In this exercise, we look for the biaxial strain in the (001) plane at which Ti8Al4CN3 (P2/m) has a mean nearest-neighbour distance of 2.298 Å, to within 0.001 Å. The calculations use PBE in GPAW 26.7.0. The available runs cover 0, +1, +2 and +3 %, and no other settings.

Our first run is at 0 %. The result is 2.277 Å. The current value is too low. We know that stretching a crystal usually moves its atoms apart. That points to +1 % as the next setting, and it gives 2.284 Å. The linear estimate from the last two runs is about +3.0 %. Of the available settings, +3 % is nearest. It gives 2.298 Å. This is within the tolerance, so the search ends here.

The table gives the complete set of runs described above, from first to last.

| strain (%) | mean nearest-neighbour distance (Å) |
|---|---|
| 0 | 2.277 |
| 1 | 2.284 |
| 3 | 2.298 |